The task is to pick out, among 13 crystals that contain aluminium, one with a density of 10.1 g/cm³, within 0.3 g/cm³. Each candidate is calculated in turn with HSEsol+SOC in the unnamed plane-wave code. The table below lists the mean atomic mass of each candidate, which is already known.

<table>
<tr><th>candidate</th><th>structure</th><th>mean atomic mass (u)</th></tr>
<tr><td>Al2CuPt3</td><td>P4/mmm</td><td>117.12</td></tr>
<tr><td>Ta2Al3Rh</td><td>P6_3/mmc</td><td>90.96</td></tr>
<tr><td>Al2Ni3Cu</td><td>P4/mmm</td><td>48.93</td></tr>
<tr><td>AlCu3</td><td>Cu3Au type</td><td>54.41</td></tr>
<tr><td>Zn3Al</td><td>Cu3Au type</td><td>55.78</td></tr>
<tr><td>Ta2Al3Ni</td><td>P6_3/mmc</td><td>83.59</td></tr>
<tr><td>Al2CuRu3</td><td>P4/mmm</td><td>70.12</td></tr>
<tr><td>Ta2Al3Pt</td><td>P6_3/mmc</td><td>106.32</td></tr>
<tr><td>Ta2Al3Ir</td><td>P6_3/mmc</td><td>105.84</td></tr>
<tr><td>AlPd3</td><td>I4/mcm</td><td>86.56</td></tr>
<tr><td>Al2CuRh3</td><td>P4/mmm</td><td>71.04</td></tr>
<tr><td>ScHfAl</td><td>P4/nmm</td><td>83.48</td></tr>
<tr><td>AlPt3</td><td>I4/mcm</td><td>153.06</td></tr>
</table>

Among crystals that contain aluminium, the mean atomic mass and the density tend to rise together in earlier results, so a higher mean atomic mass points to a higher density. This helps decide where to look. The search starts with AlPt3, which gives 17.8 g/cm³. The value lies above the target. A lower mean atomic mass is needed, and Ta2Al3Ni, with 83.59 u, gives 9.7 g/cm³. Following a straight line through the last two points leads to a mean atomic mass of about 87.02 u. The best match left is AlPd3, with 86.56 u, and the calculation returns 10.2 g/cm³. That falls inside the tolerance, so this is the crystal the search set out to find.